The question was at which pressure the minimum direct gap of Al2Ga2SbAs3 (Fmm2) reaches 1.460 eV, within 0.009 eV. We answered it with GLLB-SC calculations in GPAW 26.7.0. We did not relax the structures again. They had been relaxed earlier with PBEsol. Only the settings 0, 1, 2, 3 and 4 GPa were available for the runs.

A first run was made at 0 GPa and gave 1.320 eV. After the first run at the end of the range gave too low a value, the only settings left were on one side of it. We ran 2 GPa next. The result was 1.424 eV.

Drawing a straight line through the last two results put the target near 2.7 GPa. The closest setting we could use was 3 GPa. It gave 1.463 eV. That result met the target of 1.460 eV, and no further runs were made.

The table below lists every run in the order it was carried out.

\begin{tabular}{lr}
\hline
pressure (GPa) & minimum direct gap (eV) \\
\hline
0 & 1.320 \\
2 & 1.424 \\
3 & 1.463 \\
\hline
\end{tabular}